We search 15 crystals of space group C2/m for a net spin moment per atom of 1.306 μB within 0.050 μB, running PBEsol in VASP 6.6.1 on one candidate after another.

For each candidate, the mean nearest-neighbour distance is known from earlier calculations and appears in the following table.

| candidate | mean nearest-neighbour distance (Å) |
|---|---|
| Co3Pd2 | 2.493 |
| Co5Pd3 | 2.507 |
| Fe3S4 | 2.193 |
| AlFeBi2O6 | 1.967 |
| CrPdO2 | 1.964 |
| Ni4Pd | 2.441 |
| CuCrO2 | 1.872 |
| Zr5VN6 | 2.214 |
| Ta5CrC6 | 2.176 |
| VMo2S4 | 2.372 |
| CrAs4H12ICl2 | 1.700 |
| MnCo3Ni2Pt2 | 2.543 |
| La2MnSnO6 | 2.127 |
| Ni7Pd | 2.450 |
| Fe3Ni | 2.421 |

Earlier results for crystals of space group C2/m show that a larger mean nearest-neighbour distance mostly goes with a larger net spin moment per atom. This guides the choice of the next candidate. Starting with Co3Pd2, we obtain 1.191 μB. The result falls short of the target. We move to a larger mean nearest-neighbour distance and take MnCo3Ni2Pt2 (2.543 Å), which yields 1.281 μB. This crystal fits the target of 1.306 μB, and the search stops here.